For Ba2LiScO4 (P4/mmm), the aim was to find the biaxial strain in the (001) plane at which the in-plane stress came to -1.717 GPa, to within 0.200 GPa. This was done by calculations with PBEsol, using VASP. No settings other than -1, -0.5, +0.5 and +1 % could be used for the runs.

The value obtained in the first run, at +0.5 %, was 1.025 GPa. Because more stretching needs more tensile stress, and the value up to this point was too high, -0.5 % was taken as the next setting. It yielded -1.080 GPa.

A straight line through the two most recent runs met the target at roughly -0.80 %. Since -1 % was the nearest available setting, it was taken next. It gave -2.220 GPa. The results for -1 % and -0.5 %, two neighbouring settings, bracketed the target of -1.717 GPa without either lying within the tolerance, so no setting was found. The closest result, -2.220 GPa, came from -1 %. A linear estimate put the crossing at about -0.78 %.